At what biaxial strain in the (0001) plane does the volume per atom of Zn2TeSe (R3m) come to 25.500 Å³, within 0.060 Å³? The runs below, done with Stillinger-Weber in LAMMPS 22 Jul 2025, answer this. I should say that runs are possible at -3, -2, -1 and 0 % and at nothing in between.

Starting at 0 %, the result was 25.640 Å³. Up to now the value is too high. It is known that stretching a crystal usually gives it more volume. Following that, the search moves on to −2 %, where the result is 25.059 Å³. Since the target falls between the results at −2 % and 0 %, I tried −1 %, which lies between them. The result was 25.343 Å³. The closest result comes from 0 %, at 25.640 Å³, and it still lies outside the tolerance. The target of 25.500 Å³ sits between the results for −1 % and 0 %, two neighbouring settings, and a straight line between those results would reach it at about −0.5 %.

The table below lists every run from the steps above, in the order they were done.

| strain (%) | volume per atom (Å³) |
|---|---|
| 0 | 25.640 |
| −2 | 25.059 |
| −1 | 25.343 |